For MgZn2In2O6 (R3m), the lattice parameter b depends on share of In replaced by Ga. The aim is a value of 3.21 Å, within 0.01 Å. The calculations are done with PBEsol in VASP 6.6.1. The settings at which a calculation may be performed are restricted to 0, 25, 50, 75 and 100 %.

A first calculation at 0 % gives 3.42 Å. The first value was too high. It came from a setting at the end of the range. Every other setting lies on the same side. We try 50 % and get 3.31 Å. A straight line through the last two runs reaches the target at about 95 %. The nearest available setting is 100 %. It gives 3.21 Å. The value is close enough to the target. No further runs are needed.